Picking a crystal by formation energy among crystals that contain titanium

Task: among 10 crystals that contain titanium, find one with a formation energy of -1.29 eV/atom, within 0.08 eV/atom. Each candidate is calculated separately with r2SCAN in VASP.

For each candidate, the mean nearest-neighbour distance was obtained in earlier calculations. The values are collected here.

| candidate | structure | mean nearest-neighbour distance (Å) |
|---|---|---|
| TiSi2C3 | P3m1 | 1.91 |
| TiAl2 | Pmmn | 2.80 |
| TiPt | Pmma | 2.74 |
| HfTiNb2Si8 | P2 | 2.56 |
| Ti2SiGeO8 | I-4 | 1.76 |
| Ti2Nb3N5 | R-3m | 2.15 |
| Ti5Te4 | I4/m | 2.80 |
| Ti2TaRu4Mo | P4/mmm | 2.67 |
| HfTiS4 | P-4m2 | 2.46 |
| NaTiO3 | P4mm | 1.96 |

To pick the next candidate, we use a trend seen in earlier results for crystals that contain titanium: a larger mean nearest-neighbour distance mostly comes with a higher formation energy.

We start with Ti5Te4. Its formation energy comes out as -0.77 eV/atom.

Since the result is too high, we pick a crystal with a smaller mean nearest-neighbour distance, namely HfTiNb2Si8 (2.56 Å), and get -0.50 eV/atom.

Against the rule of thumb, HfTiNb2Si8 takes the result further from the target. Clearly mean nearest-neighbour distance is not the only factor, and the search continues. Since the result is too high, we pick a crystal with a smaller mean nearest-neighbour distance, namely Ti2Nb3N5 (2.15 Å), and get -1.50 eV/atom.

Too low. A larger mean nearest-neighbour distance is needed, so HfTiS4 (2.46 Å) is next, giving -1.32 eV/atom.

Since the result lies within the tolerance, the search is over and this crystal is the one sought.